Which of 16 crystals of space group Cmm2 has a shear modulus of 30.67 GPa, within 4.00 GPa? We calculate the shear modulus for one candidate at a time with PBEsol in the unnamed code. Previous calculations provide the formation energy of each candidate. The table lists them.

```json
[
  {"candidate": "Si5GeSn2", "formation energy (eV/atom)": 0.103},
  {"candidate": "Mg2Sb3AsO12", "formation energy (eV/atom)": -1.749},
  {"candidate": "TiTaW2", "formation energy (eV/atom)": -0.004},
  {"candidate": "AlGa3Bi2As2", "formation energy (eV/atom)": -0.079},
  {"candidate": "Mg3Zn2Hg3Se8", "formation energy (eV/atom)": -0.685},
  {"candidate": "Si5Sn2Pb", "formation energy (eV/atom)": 0.227},
  {"candidate": "AlGa3Sb2As2", "formation energy (eV/atom)": -0.201},
  {"candidate": "SiGe2SnO8", "formation energy (eV/atom)": -1.939},
  {"candidate": "HfSiGe2O8", "formation energy (eV/atom)": -2.341},
  {"candidate": "Ta2NbWMo2", "formation energy (eV/atom)": -0.084},
  {"candidate": "SiGeSn2O8", "formation energy (eV/atom)": -1.929},
  {"candidate": "YScAg2S4", "formation energy (eV/atom)": -1.318},
  {"candidate": "Mg2Bi3SbO12", "formation energy (eV/atom)": -1.431},
  {"candidate": "TaNbW2", "formation energy (eV/atom)": -0.046},
  {"candidate": "SiGe2PbO8", "formation energy (eV/atom)": -1.672},
  {"candidate": "TiTaMo2", "formation energy (eV/atom)": -0.042}
]
```

For crystals of space group Cmm2, earlier results link a higher formation energy to a lower shear modulus in most cases. The choice of candidates follows this rule.

1. The search begins with TaNbW2, which gives 93.65 GPa.
2. We need a lower value and therefore a higher formation energy. The next candidate, Si5GeSn2 (0.103 eV/atom), yields 44.66 GPa.
3. The value is too high. Si5Sn2Pb, with a higher formation energy of 0.227 eV/atom, comes next and gives 33.58 GPa.

The search ends with this crystal, which meets the target after three runs.